Goal: a volume per atom of 21.57 Å³ for ZnHgS2 (P6_3mc), within 0.01 Å³, by choosing the strain along [1-100] under uniaxial stress. Method: PET-OMAD-S+D3(BJ), run in UPET. Only the settings 0, +0.75, +1.5 and +2.25 % are open to us.

The search starts at 0 %, which gives 21.43 Å³. At this point the value is too low. A known fact helps here: stretching a crystal usually gives it more volume. It points the search toward +1.5 %. The value for +1.5 % is 21.53 Å³. The last two runs define a straight line. That line hits the target at roughly +2.10 %. The run at +2.25 %, the nearest setting, gives 21.57 Å³. That result is close enough to the target of 21.57 Å³. The search stops here.